I searched for the biaxial strain in its plane at which the effective hole mass of GeSn2Se6 (single layer) is 0.341 mₑ, give or take 0.001 mₑ, using PBE in CP2K. For the setting itself, the options are limited to 0, +1.5, +3 and +6 %.

Starting at +3 %, the calculation gave 0.385 mₑ. Too high, but with only one run I couldn't tell which way to move. A second run at +6 % gave 2.266 mₑ. Wrong direction. Going to the other side, at +1.5 %, gave 0.341 mₑ. Since that falls inside the tolerance, no further runs were needed. In total it took three runs.